Target: a mean nearest-neighbour distance of 2.3305 Å, within 0.0300 Å, among 12 crystals of space group P4/mmm. Candidates are calculated sequentially with LDA in Quantum ESPRESSO 7.5. Below, the candidates are listed together with their mean atomic mass, which is known beforehand.

| candidate | mean atomic mass (u) |
|---|---|
| Ba2TeS | 109 |
| Ca2TaBiO6 | 57 |
| LiBr2F | 46 |
| Cs2YAgF6 | 58 |
| NbAl2Ir | 85 |
| TiCrCN | 31 |
| Mg2GePBr3 | 56 |
| FePd | 81 |
| FeNi | 57 |
| FePt | 125 |
| Ca2Ti2O5 | 28 |
| Co2IrSi3 | 66 |

Among crystals of space group P4/mmm, a higher mean atomic mass has mostly gone with a larger mean nearest-neighbour distance in earlier results. The search uses this to decide which candidate to try.

1. For the first candidate, NbAl2Ir, the result is 2.7341 Å.
2. Since the value is too high, Mg2GePBr3 is tried next because of its lower mean atomic mass of 56 u. Its result is 2.6709 Å.
3. The result lies above the target. We therefore move to a lower mean atomic mass and try Ca2Ti2O5 (28 u), which gives 2.0595 Å.
4. Drawing a straight line through the two most recent results points to a mean atomic mass near 40 u. We therefore try LiBr2F (46 u) and obtain 2.3507 Å.

That matches the target within the tolerance, and the search stops.